Target lattice parameter b of NiPtSiGe (Pm): search over the pressure

We search for the pressure that gives NiPtSiGe (Pm) a lattice parameter b of 3.433 Å within 0.002 Å. The lattice parameter b is calculated with PET-OMAD-S in UPET. Only the settings 0, 2.5, 5 and 7.5 GPa are available for calculation.

At 5 GPa, the first run yields 3.449 Å. The last result was too high. The relevant physical fact is that pressure usually shortens the lattice parameters. Accordingly, 7.5 GPa was chosen next. This run gave 3.434 Å. The deviation from 3.433 Å is within the tolerance. In total, the search took two runs.